The question addressed is at which biaxial strain in the (100) plane the mean nearest-neighbour distance of Si7Ge8Sn (Pm) comes to 2.4166 Å, within 0.0020 Å. It is answered with PET-OMat-S calculations in UPET 0.3.1. The available settings are limited to -2, -1, 0, +1 and +2 %.

The search is started at +1 %, where 2.4411 Å is obtained.

The value obtained so far is too high. Since stretching a crystal usually moves its atoms apart, 0 % was run next, and 2.4306 Å was obtained.

A straight-line estimate through the last two points gives about -1.3 %. The nearest available setting is -1 %, and it yields 2.4179 Å.

The result is close enough to 2.4166 Å, so the search is ended. In total, three runs were made.